Which of 9 crystals that contain phosphorus has a band gap of 1.216 eV, within 0.070 eV? The band gap is calculated for one candidate at a time, with r2SCAN in GPAW. All geometries had been relaxed with PBE prior to the calculations reported here. The candidates and their known values of the mean atomic mass are given below.

```
candidate           mean atomic mass (u)
Ga3InSb3P (R3m)                       90
AlGaSbP (P3m1)                        62
AlGa3SbAsP2 (R3m)                     62
CeFeCoP2 (I-4m2)                      63
Ga2InP3 (R3)                          58
NbP (NiAs type)                       62
K2NaAlAsP (Ima2)                      39
MgSiP2 (I-42d)                        29
Al2GaIn3As4P2 (C2)                    69
```

The choice here is guided by earlier results for crystals that contain phosphorus: a higher mean atomic mass mostly comes with a smaller band gap.

The search begins with K2NaAlAsP. Its band gap is 1.728 eV.

Since the value is too high, we turn to AlGaSbP, with a higher mean atomic mass of 62 u. The result is 0.000 eV.

To bring the value up, the search moves to a lower mean atomic mass. With 58 u, Ga2InP3 is chosen, and it gives 1.222 eV.

The result is close enough to 1.216 eV, so this crystal is the one the search was looking for.